# A crystal with the target maximum zone-centre phonon frequency without LO shift among crystals with the Heusler structure

Among 9 crystals with the Heusler structure, I searched for one whose maximum zone-centre phonon frequency without LO shift equals 183.07 cm⁻¹ to within 9.00 cm⁻¹, using WC calculations in SIESTA 5.4.2, one candidate at a time. The mean nearest-neighbour distance of each candidate is known from earlier calculations and is listed below.

| candidate | mean nearest-neighbour distance (Å) |
|---|---|
| Cs2BrCl | 3.59 |
| VAlFe2 | 2.45 |
| V2RuMo | 2.61 |
| LaInCu2 | 2.93 |
| LiIn2Pd | 2.84 |
| LiHg2Bi | 3.12 |
| MnTlNi2 | 2.61 |
| Cs2BrF | 3.45 |
| LiPdSn2 | 2.91 |

Among crystals with the Heusler structure, a larger mean nearest-neighbour distance has mostly gone with a lower maximum zone-centre phonon frequency without LO shift in earlier results, and I chose candidates accordingly. The maximum zone-centre phonon frequency without LO shift of VAlFe2, the first candidate, is 396.59 cm⁻¹. Since the result exceeds the target, the next candidate has a larger mean nearest-neighbour distance. I took LiHg2Bi (3.12 Å) and obtained 178.78 cm⁻¹. This crystal is therefore the one I was looking for.